This section determines the biaxial strain in the (11-20) plane for which Mg3SeS2 (P-3m1) has a minimum direct gap of 3.174 eV, with a tolerance of 0.010 eV. The calculations were done with GPAW at the PBE+D3 level. Structures were taken from a prior relaxation with LDA. Calculations are available only at the following settings: -2, -1, 0, +1 and +2 %.

Run 1 at 0 % gives 3.097 eV.

As the value is too low and one run gives no direction, a second calculation is performed at -2 %, with the result 3.181 eV.

The deviation from the target is within the tolerance, which ends the search.

Interpolated between the calculated settings, the point at which the value equals 3.174 eV lies at about -1.83 %.